## The band gap of MgAl2SiO6 (P-3m1) as a function of biaxial strain in the (0001) plane

The aim was to find the biaxial strain in the (0001) plane at which the band gap of MgAl2SiO6 (P-3m1) came to 1.810 eV, within 0.080 eV. The runs used PBE+D3(BJ) in VASP. Only a fixed set of settings was available for the simulations: -3, -1.5, 0, +1.5 and +3 %.

The search began at 0 %, which gave 1.413 eV. That was too low, and a single run could not show which way to go, so a second run followed at +1.5 %. It gave 1.007 eV. According to a linear estimate from the last two points, the target lay at about −1.5 %. The run at −1.5 %, the nearest setting, gave 1.847 eV. That was close enough to 1.810 eV, and the search ended after three runs.